## Solving for the biaxial strain in the (0001) plane at which Ta3Nb2VN6 (P3) reaches a target volume per atom

The target is a volume per atom of 11.409 Å³ for Ta3Nb2VN6 (P3), within 0.030 Å³. The setting to vary is the biaxial strain in the (0001) plane. Each run uses PBE in the unnamed code. The available settings are -1.2, 0, +1.2 and +2.4 %. No others can be used.

The search begins at +2.4 %. This gives 11.627 Å³. The value so far is too high. We know that stretching a crystal usually gives it more volume. The next setting is therefore +1.2 %. It gives 11.407 Å³. This is close enough. The search is complete after two runs. Between the runs, the value would be exactly 11.409 Å³ near +1.21 %.